## What pressure brings K4VBiCl12 (R-3m) to the wanted volume per atom

The task is to find the pressure at which K4VBiCl12 (R-3m) has a volume per atom of 24.110 Å³, to within 0.200 Å³. The volume per atom is calculated with PBEsol in GPAW 26.7.0. The available settings are 0, 1.5, 3 and 6 GPa, and no other values can be run.

The first run, at 1.5 GPa, gives 24.850 Å³. The value so far is too high. Since pressure lowers the volume per atom, the next setting to try is 6 GPa, which gives 22.010 Å³. A linear estimate based on the last two runs gives about 2.7 GPa. Running at the nearest setting, 3 GPa, yields 23.634 Å³. The closest result is the one for 3 GPa, at 23.634 Å³, but it is still outside the tolerance. The target of 24.110 Å³ lies between the results for the neighbouring settings 1.5 GPa and 3 GPa, and a straight line between those two results reaches it at about 2.4 GPa.